Among 9 crystals that contain gallium, we look for a band gap of 2.02 eV, with a tolerance of 0.08 eV. The band gap is calculated with PBEsol in VASP, one crystal after another. Here are the formation energies of the candidates, from calculations done before.

```
candidate,formation energy (eV/atom)
Al5Ga3As4P4 (Cm),-0.2270
Y4Sc2GaInN8 (Cm),-1.3837
ZnAlGaO4 (Imma),-2.3053
Al2GaP3 (P3m1),-0.5163
ScAlGa3InN6 (R3),-0.8151
AlGa3GeSb2Te (Cm),-0.1309
AlGaPN (Pmm2),-0.5245
YAl2GaN4 (Pm),-1.1722
ZnGaSb (half-Heusler),0.1790
```

Earlier results for crystals that contain gallium show that those with a higher formation energy mostly have a smaller band gap. This guides the choice of candidates.

First we calculate ScAlGa3InN6 and obtain 1.82 eV.

Since the value is too low, we move to YAl2GaN4, which has a lower formation energy (-1.1722 eV/atom). The result is 2.07 eV.

So this is the crystal that matches the target of 2.02 eV, and the search ends.